### InNi3 (P6_3/mmc): choice of thickness of a film with (0001) faces for a target work function

PBEsol calculations in the unnamed plane-wave code are used to find the thickness of a film with (0001) faces that gives InNi3 (P6_3/mmc) a work function of 4.801 eV. A result within 0.007 eV counts as a match. Runs are available only at 4.2, 6.2, 8.3 and 10.4 Å.

The first calculation is done at 10.4 Å. It gives 4.838 eV. The first run sat at the edge of the available settings. It came out too high. Settings on only one side are left to try. The run with 6.2 Å gives 4.804 eV. The result meets the target within the tolerance. No further runs are needed.